### Selection of a crystal by formation energy from crystals of space group P6_222

Which of 10 crystals of space group P6_222 has a formation energy of −1.83 eV/atom, within 0.06 eV/atom? The formation energy is calculated with MACE-MPA-0 in MACE, one candidate at a time. Known beforehand for all candidates is the mean atomic mass, given here:

```
candidate,mean atomic mass (u)
Mg2Pt,81.2
NbSi2,49.7
TaGe2,108.7
SnO2,50.2
CaSeO4,30.5
Mg2Pd,51.7
TaSi2,79.0
VSi2,35.7
VGe2,65.4
GeO2,34.9
```

Earlier results for crystals of space group P6_222 show that those with a higher mean atomic mass mostly have a higher formation energy. This guides the choice of candidates. For Mg2Pt, the first candidate, the formation energy is −0.68 eV/atom. The value is too high. The candidate GeO2 has a lower mean atomic mass, 34.9 u, and its result is −1.74 eV/atom. A straight line through the two latest results gives a mean atomic mass of about 31.0 u. CaSeO4 comes nearest with 30.5 u, and its result is −1.82 eV/atom. The crystal meets the criterion, so no further candidate is needed. Total: three runs.